Among 10 crystals of two elements, the aim was to find one with a mean nearest-neighbour distance of 2.664 Å within 0.030 Å. The mean nearest-neighbour distance was calculated for one candidate at a time with rev-vdW-DF2 in CP2K.

The table below lists the mean atomic mass, known in advance for each candidate.

```
candidate  structure  mean atomic mass (u)
CdS        rock salt                 72.23
Ga2O3           R-3c                 37.49
HfSe2      CdI2 type                112.14
AlRu       NiAs type                 64.03
WS2           P6_3mc                 82.65
WS3        ReO3 type                 70.00
ScCd       CsCl type                 78.68
PdSn            Pnma                112.56
Cd3As2         Pn-3m                 97.41
YAu2          I4/mmm                160.95
```

Among crystals of two elements, earlier results showed that the mean nearest-neighbour distance was mostly larger where the mean atomic mass was higher, and candidates were chosen accordingly.

A first calculation for PdSn yielded a mean nearest-neighbour distance of 2.713 Å. The result was too high, so a crystal with a lower mean atomic mass was chosen next: HfSe2, with a mean atomic mass of 112.14 u. It gave 2.675 Å. This crystal was therefore the one sought, and the search ended.